### Finding the share of As replaced by N at which GaAs (zinc blende) reaches a target mean nearest-neighbour distance

Using r2SCAN in VASP 6.6.1, we search for the share of As replaced by N at which the mean nearest-neighbour distance of GaAs (zinc blende) equals 1.9549 Å within 0.0300 Å. In this exercise, calculations are limited to 0, 25, 50, 75 and 100 %.

At 50 %, the first calculation gives 2.1402 Å.
We are above the target. To find out which direction helps, we run at 75 % as well, which gives 2.0572 Å.
That moved toward the target, but not far enough. The next run is further on, at 100 %, and gives 1.9516 Å.
The result is within the tolerance, and the search is finished after three runs.
For exactly 1.9549 Å, interpolating between the runs gives a setting of about 99.2 %.